The task is to find the biaxial strain in the (100) plane at which GaAlN2 (Pmn2_1) has a band gap of 2.45 eV, give or take 0.04 eV. We use PW91 in GPAW 26.7.0 and try one setting after another. The geometry of each crystal was taken from a previous relaxation, which used PBEsol as its method. Only -3, -1.5, 0, +1.5 and +3 % are available as settings for the runs, and any answer must be chosen from among them.

To get started, we calculate at 0 % and obtain 3.04 eV. The value is above the target. Since one run does not show the direction, we try −3 % next and get 3.29 eV. The last step went the wrong way, so the next run is at +1.5 %, on the other side. It gives 2.75 eV. If we draw a straight line through the two most recent results, it meets the target near +4.0 %. We therefore run at +3 %, the closest available setting, and get 2.44 eV. This is close enough to 2.45 eV to count as a match, so no further runs are needed. In total we made four runs.